For 8 crystals of three elements, the task is to find one whose Debye temperature equals 240.5 K within 20.0 K, by calculating the Debye temperature of single candidates in SIESTA with revPBE.

The following values of volume per atom were taken from earlier calculations on the candidates.

```
candidate	structure	volume per atom (Å³)
Al3SbAs2	Imm2	26.3
BaZrO3	cubic perovskite	15.4
YSc2N3	P-3m1	12.8
BaTaO3	cubic perovskite	14.2
Cu3AgCl4	P-43m	22.7
CaPbO2	Pmma	17.0
Pb2SeS	P3m1	30.4
InBN2	P-4m2	10.4
```

The choice of candidates is guided by earlier results for crystals of three elements, in which a larger volume per atom mostly goes with a lower Debye temperature.

The search begins with BaZrO3, giving 514.8 K. As the last result is too high, Al3SbAs2, with a larger volume per atom (26.3 Å³), was calculated next and gave 345.6 K. Since the value was above the target, Pb2SeS was tried next, with a larger volume per atom of 30.4 Å³. The result was 170.9 K. After three runs, the search was concluded. According to the guiding rule and the values computed so far, a suitable crystal would be expected to have a volume per atom in the range from 26.3 Å³ to 30.4 Å³. None of the remaining candidates lies in this range. Of the crystals examined, Pb2SeS came closest, with 170.9 K.